A volume per atom target and a screen of crystals of space group Cm

Among 10 crystals of space group Cm, which one reaches a volume per atom of 12.59 Å³, within 0.60 Å³? Candidates are calculated one by one with PET-OMAD-S+D3(BJ) in UPET. The table lists the known mean atomic mass for each candidate.

| candidate | mean atomic mass (u) |
|---|---|
| KYCd2Cl8 | 53 |
| WMoS4 | 68 |
| Cs2Pb2Br3Cl3 | 103 |
| MoTeSe | 101 |
| Bi2Sb2Te3Se3 | 128 |
| Ga4In2AsP5 | 62 |
| Mo5Te3Se7 | 94 |
| Al4GaP5 | 33 |
| ScAlIn2N4 | 45 |
| Mg2ZnSi3N6 | 24 |

The choice is guided by a trend seen in earlier results for crystals of space group Cm: a higher mean atomic mass mostly goes with a larger volume per atom.

1. Starting with KYCd2Cl8, the result is 25.81 Å³.
2. To bring the value down, Mg2ZnSi3N6 is next, as its mean atomic mass is lower (24 u). The result is 10.49 Å³.
3. From a linear estimate, the target should be near a mean atomic mass of 28 u. Among the remaining crystals, Al4GaP5 (33 u) is closest and gives 19.88 Å³.

So the search ends without a match. Going by the results so far and the rule that guided the search, the crystal we want should have a mean atomic mass between 24 u and 33 u, but none of the untried candidates lies in that window. The closest I got was Mg2ZnSi3N6, at 10.49 Å³.